Screening crystals that contain iron for a specified net spin moment per atom

Which of 12 crystals that contain iron has a net spin moment per atom of 1.902 μB, within 0.050 μB? We calculate the net spin moment per atom with PBE in CP2K, one candidate at a time.

Previous calculations provide the density of states near the Fermi level of all candidates, and the following table summarizes them.

```
candidate,structure,DOS within 0.2 eV of the Fermi level (states/eV per atom)
FeCo3,P4/mmm,1.00
FeCoB2,P2_1/m,0.61
FeNiGe,P6_3/mmc,0.93
Fe7Ni,P4/mmm,0.94
Fe2GeP,P-6m2,0.57
SrCaFe2O4,I4/mmm,0.44
Fe4N,P-43m,0.99
FeNi3,R-3m,1.18
FeBC,P-6m2,0.28
GaFeO3,cubic perovskite,0.36
FePt,CsCl type,1.28
FeRu2Sn,Heusler,0.57
```

The choice of candidates draws on earlier results for crystals that contain iron: within this group, a larger net spin moment per atom mostly accompanies a higher density of states near the Fermi level.

A first calculation, for GaFeO3, returns 0.558 μB. This result is too low, so we turn to a crystal with a higher density of states near the Fermi level: FeCo3, whose density of states near the Fermi level is 1.00 states/eV per atom. It gives 1.920 μB. This is the crystal the search looks for, and the search ends after two runs.